The task is to find the biaxial strain in the (001) plane that brings the strain normal to the plane of Ag3Sn (Pmmn) to 1.70 %, within 0.20 %. Calculations with PBEsol in VASP answer it. We restrict the search to -1.6, -0.8, +0.8 and +1.6 %, since the setup allows runs at these settings only.

Our first run uses −0.8 % and returns 0.82 %.

The current value is too low, and a crystal that is stretched in a plane usually gets thinner across it. The next run therefore uses −1.6 % and returns 1.83 %. This is within the tolerance, so the search ends.